This search targets a density of 4.158 g/cm³ (within 0.040 g/cm³) for MgIn (Amm2), varying the share of In replaced by Zn. All runs use PET-MAD-S 1.6 in UPET. Runs can be performed at 0, 33.3, 50, 83.3 and 100 %, but not at any intermediate setting.

Starting at 83.3 %, we obtain 4.233 g/cm³.

Too high so far. To see which way to move, we add a run at 100 %, giving 4.137 g/cm³.

With 4.137 g/cm³ at 100 %, the target of 4.158 g/cm³ is reached. In all, two runs were needed.

An interpolation between runs places exactly 4.158 g/cm³ near 96.3 %.